For P3N5 (Imm2), I determine with PET-OMat-S calculations in UPET the pressure at which the isotopically pure lattice thermal conductivity at 300 K comes to 79.92 W/(m K) within 2.00 W/(m K). Only the settings 0, 4, 8 and 16 GPa could be computed, so the answer has to be chosen from among them.

At 0 GPa, the first calculation yields 71.49 W/(m K). I began at an extreme of the setting range and obtained a value below the target. That left settings on one side only, and I continued with 8 GPa, which yielded 88.49 W/(m K).

The last two runs, joined by a straight line, put the target at roughly 4.0 GPa. At 4 GPa, the nearest available setting, I find 80.29 W/(m K). The result agrees with 79.92 W/(m K) within the tolerance, which concluded the search. In total I made three runs.